**Which of the crystals of space group Pm has the required band gap**

The task is to find which of 13 crystals of space group Pm has a band gap of 3.79 eV, within 0.10 eV. The band gap is computed with mBJ in VASP, one candidate at a time. Before these calculations, all structures had been relaxed with LDA. The mean atomic mass is already known for every candidate and is listed below.

```
candidate     mean atomic mass (u)
Mg3Cd5O8                      47.7
Mg3Zn5O8                      33.0
Hf3GeSn4N8                    74.7
Zn2AlGa2InO8                  38.6
TiSi8SnC10                    25.6
Na2H2SeO                      23.8
TaVSe5                        89.5
In4SbAs2P                     95.2
HfGe3Sn4N8                    61.5
TaNbO5                        50.6
Cd8Se3S5                      81.0
TaVO5                         44.6
Ge2SiN4                       32.8
```

We rely on a trend seen earlier for crystals of space group Pm: where the mean atomic mass is higher, the band gap is mostly smaller. This helps decide which candidate comes next.

1. We start with TaNbO5. It gives 2.90 eV.
2. Too low. We move to a crystal with a lower mean atomic mass, namely Mg3Zn5O8 (33.0 u), which gives 3.27 eV.
3. To bring the value up toward the target, we try a lower mean atomic mass. Na2H2SeO, at 23.8 u, gives 3.75 eV.

This crystal falls within the tolerance of the target, so the search ends with it.